Goal: find the strain along [010] under uniaxial stress at which TiW3 (C2/m) has a transverse strain of 0.6 %, within 0.1 %. We use EAM calculations in LAMMPS 22 Jul 2025. The data set covers -2, -1, +1 and +2 % and no other settings.

The first run, at +1 %, gives -0.3 %. Because a crystal that is stretched in one direction usually shrinks across it, a value that is too low calls for a move to -1 %. The run with -1 % gives 0.3 %. The last two runs give a linear estimate of about -2.0 %. The next run is at -2 %, the nearest available setting. It gives 0.6 %. This is close enough to 0.6 %. The search is complete.